# Which of the films with (11-20) faces that contain gold has the wanted surface energy

Among 9 films with (11-20) faces that contain gold, which one has a surface energy of 1.598 J/m² to within 0.020 J/m²? We calculate the surface energy with EAM in LAMMPS 22 Jul 2025, taking one candidate at a time. The following table gives the mean nearest-neighbour distance for each candidate. All values come from earlier calculations.

| candidate | crystal structure | film | mean nearest-neighbour distance (Å) |
|---|---|---|---|
| Ag6Au(11-20) | R-3 | 7.6 Å | 2.79 |
| AgAu2(11-20) | P-3m1 | 7.2 Å | 2.75 |
| Cu2Au(11-20) | CdI2 type | 6.8 Å | 2.52 |
| AuPt(11-20) | WC type | 9.7 Å | 2.68 |
| AuPd(11-20) | R-3m | 10.1 Å | 2.71 |
| Ag3Au(11-20) | R-3m | 4.3 Å | 2.74 |
| AgAu(11-20) | WC type | 7.2 Å | 2.75 |
| AgAu2Pd(11-20) | P-6m2 | 5.8 Å | 2.70 |
| Cu3Au(11-20) | R-3m | 6.7 Å | 2.52 |

Among films with (11-20) faces that contain gold, a larger mean nearest-neighbour distance mostly goes with a lower surface energy, as earlier results show. This tells us which candidates to try first.

The search opens with AuPd(11-20), which gives 1.431 J/m². To raise the value, the next candidate is AuPt(11-20), with a smaller mean nearest-neighbour distance, namely 2.68 Å. Its result is 1.571 J/m². We are below the target, so a crystal with a smaller mean nearest-neighbour distance comes next. For Cu2Au(11-20), with 2.52 Å, the value is 1.609 J/m². This value lies within the tolerance of the target, so this crystal is the one we were looking for.